PET-OMAD-S calculations in UPET 0.3.1 locate the share of Al replaced by Ga that gives Al2InN3 (Cm) a volume per atom of 12.311 Å³, within 0.030 Å³. The setup permits calculations at 0, 25, 50, 75 and 100 % and at no other settings.

The first run, at 75 %, gives 12.486 Å³.
With the value too high and only one run done, we test 25 % to find the direction. It returns 12.135 Å³.
A linear estimate from the last two results points to roughly 50 %, so the next run goes to 50 %, the closest available setting, and returns 12.312 Å³.
That meets the target of 12.311 Å³ within the tolerance, and the search stops.

The table below gives the full sequence of runs, in the order in which we made them.

```json
[
  {"share replaced (%)": 75, "volume per atom (Å³)": 12.486},
  {"share replaced (%)": 25, "volume per atom (Å³)": 12.135},
  {"share replaced (%)": 50, "volume per atom (Å³)": 12.312}
]
```